At which biaxial strain in the (0001) plane does the density of W2MoS6 (P3m1) reach 6.46 g/cm³, within 0.03 g/cm³? Calculations with r2SCAN+D3(BJ) in the unnamed code are used to find out. Runs can be done only at -3, -1.5, 0, +1.5 and +3 %, and at no other settings.

The search opens with a run at 0 %. The result is 6.75 g/cm³. So far the result is too high, and stretching a crystal usually lowers its density. That points to +1.5 %, and the run there gives 6.60 g/cm³.

Drawing a straight line through the last two results puts the target near +2.9 %. We run the nearest available setting, +3 %, and get 6.46 g/cm³. This is close enough to 6.46 g/cm³, and the search ends.